### Searching over the strain along [010] under uniaxial stress for a wanted effective hole mass in WMo2Se2S4 (Cm)

The target for WMo2Se2S4 (Cm) is an effective hole mass of 0.79 mₑ, within 0.01 mₑ. The setting to find is the strain along [010] under uniaxial stress, and PBE+D3(BJ) calculations in VASP are used for it. Only a fixed set of settings can be run here: -1.5, -0.75, 0, +0.75 and +1.5 %.

A first run at 0 % comes out at 0.74 mₑ. That is too low. One run alone does not tell which way to go, so the next is at −1.5 %. It gives 0.79 mₑ. Good enough. The search is finished.